This memo records a search for the pressure at which BaCaTi2O6 (P4/mmm) has a density of 5.252 g/cm³, within 0.010 g/cm³, using r2SCAN in VASP 6.6.1. Calculations can be carried out for 0, 4, 8 and 12 GPa only, and at no other setting.

The search starts at 4 GPa, which gives 5.160 g/cm³. The current value is too low. Since pressure raises the density, the next run uses 8 GPa. It gives 5.259 g/cm³. This is within tolerance of the target, and the search ends.